The task: find the biaxial strain in the (001) plane at which SiGe5N8 (Pm) has a minimum direct gap of 2.67 eV, give or take 0.01 eV. Each trial is a PBE+D3(BJ) calculation run in CP2K 2026.2. The structures used here were relaxed beforehand with r2SCAN. For this exercise, a calculation can be done at -0.8, 0, +0.8 and +1.6 %, but not in between or beyond these values.

As a starting point we take 0 %, which gives 2.59 eV.

The value is below the target, but a single run does not show the direction. A second run at +0.8 % gives 2.50 eV.

From the last two results, a straight line suggests about -0.71 %. So we try -0.8 %, the nearest available setting. The result is 2.67 eV.

This meets the target of 2.67 eV within the tolerance, which took three runs in all.